Take 11 crystals that contain chlorine. We're looking for a maximum zone-centre phonon frequency without LO shift of 261 cm⁻¹, to within 20 cm⁻¹. We compute one candidate at a time, with PBEsol in VASP 6.6.1.

Here is what earlier calculations give for the mean nearest-neighbour distance of each candidate.

```
candidate     structure  mean nearest-neighbour distance (Å)
Li4PCl             R-3m                                 2.43
TlCl               Cmcm                                 2.95
CsHClF             Ima2                                 1.75
KCl           CsCl type                                 3.24
KICl2              R-3m                                 2.76
Na5BrCl4           R-3m                                 2.82
Cs2LiLuCl6        Fm-3m                                 2.78
Cs2Pb2Br3Cl3      P-4m2                                 3.09
AlCuCl4           P-42c                                 2.18
PbCl2          fluorite                                 3.00
Ca2ZnCl2O2       I4/mmm                                 2.31
```

Here is a useful trend. Among crystals that contain chlorine, when the mean nearest-neighbour distance is larger, the maximum zone-centre phonon frequency without LO shift is mostly lower. Earlier results show this. We follow it. First candidate: TlCl. Result: 111 cm⁻¹. Too low. So next we want a smaller mean nearest-neighbour distance. That's Cs2LiLuCl6, at 2.78 Å. It gives 285 cm⁻¹. The straight line through the last two results hits the target near 2.80 Å in mean nearest-neighbour distance. Of the crystals left, Na5BrCl4 is nearest, with 2.82 Å. It comes out at 242 cm⁻¹. That matches 261 cm⁻¹. This is the one. It took three runs.